Among 10 crystals that contain molybdenum, we looked for one with a density of 9.180 g/cm³, within 0.300 g/cm³. The density was calculated with PET-OMat-S in UPET, candidate by candidate.

The table below lists the known mean atomic mass of each candidate.

```
candidate    structure  mean atomic mass (u)
SrMoSnO6          P312                 44.25
Pt2RuMo3Si3       P3m1                 95.93
Ga2Mo3          P4/mbm                 85.46
RuMoSi3Ge         P4mm                 58.98
TiNb2MoN4         P3m1                 48.21
MgMo2P2O10          P1                 29.21
ZrMoCN             R3m                 53.30
HfMoAs4             Cm                 95.69
Ta3CrMo2N6        P3m1                 72.57
Ru3Mo2            R-3m                 99.02
```

For crystals that contain molybdenum, earlier data linked mean atomic mass and density. A higher mean atomic mass mostly came with a higher density. That guided which candidate we tried.

1. HfMoAs4 was calculated first. The density was 8.591 g/cm³.
2. That was too low. So a crystal with a higher mean atomic mass came next: Ru3Mo2, with 99.02 u. It gave 11.258 g/cm³.
3. This was too high. We picked Pt2RuMo3Si3, with a lower mean atomic mass of 95.93 u. The result was 9.440 g/cm³.

That result lay within the tolerance. This was the crystal looked for, found after three runs.